## Screening crystals of space group Im-3 by mean nearest-neighbour distance

Which of 10 crystals of space group Im-3 has a mean nearest-neighbour distance of 2.55 Å, within 0.01 Å? We calculate the mean nearest-neighbour distance for one candidate at a time, using PBE in the unnamed plane-wave code. For each candidate, the mean atomic mass is known in advance. The values are listed here.

```
candidate  mean atomic mass (u)
NiSb3                    105.99
SrOs4Sb12                135.86
YOs4Sb12                 135.94
EuOs4Sb12                139.65
CaOs4Sb12                133.07
LaOs4P12                  74.80
LaOs4As12                105.82
LaOs4Bi12                200.45
RhSb3                    117.05
LaOs4Sb12                138.88
```

Among crystals of space group Im-3, a higher mean atomic mass mostly goes with a larger mean nearest-neighbour distance. This is known from earlier results. It guided my choice.

Our first candidate is LaOs4P12, with a calculated mean nearest-neighbour distance of 2.38 Å.

The result is below the target. The next candidate should have a higher mean atomic mass. We choose RhSb3, at 117.05 u. It gives 2.65 Å.

The last two results give a linear estimate of about 101.40 u for the mean atomic mass. Among those left, LaOs4As12 is nearest, at 105.82 u. It gives 2.52 Å.

A straight line through the last two results puts the target at a mean atomic mass of about 108.41 u. Of the crystals left, NiSb3 comes closest, at 105.99 u. It gives 2.59 Å.

After four runs, the search did not find the wanted crystal. Its mean atomic mass should lie between 105.82 u and 105.99 u, given the search rule and the results so far. We have no untried candidate with a mean atomic mass in that range. Of the crystals we tried, LaOs4As12 came closest, with 2.52 Å.